# Searching crystals of three elements for a given band gap

Which of 10 crystals of three elements has a band gap of 2.13 eV, to within 0.10 eV? The band gap is calculated with PBE0@PBE in GPAW, one candidate at a time. Before these calculations, each structure was relaxed using PBEsol.

The candidates, with their known mean atomic mass:

```
candidate  structure  mean atomic mass (u)
NaTaO3           R3c                 50.39
GeB12C2           Cm                 15.09
AlAsO4        P3_121                 27.65
Ga5InP6         P3m1                 54.11
SrMg2Sb2       P-3m1                 75.95
Al2InN3        I-4m2                 35.13
Al7InN8           Cm                 25.98
Rb2GeSe3        C2/m                 80.08
Ga2InN3       Cmc2_1                 49.38
NbPO5         P4/nmm                 29.12
```

Earlier results suggest a rule for crystals of three elements. Those with a higher mean atomic mass mostly show a smaller band gap, and the next candidate is picked accordingly. Starting with Al2InN3, the result is 3.58 eV. Above the target, so the search moves to a higher mean atomic mass. Ga5InP6, with 54.11 u, gives 2.36 eV. Too high. The next candidate should have a higher mean atomic mass, so SrMg2Sb2 (75.95 u) is tried. It gives 2.09 eV. This is the crystal that was looked for, so the search ends here.